For Zn6TeS5 (Cm), the strain along [100] under uniaxial stress giving a minimum direct gap of 1.10 eV within 0.01 eV is located with PBE calculations in SIESTA 5.4.2. Runs are restricted to -2, -1, 0, +1 and +2 %, and no other settings can be used.

The first run, at 0 %, gives 0.97 eV. Since the result is too low and one run does not show the direction, −2 % is tried next. The result is 1.10 eV. With this, 1.10 eV is matched within the tolerance after two runs, and the search is closed.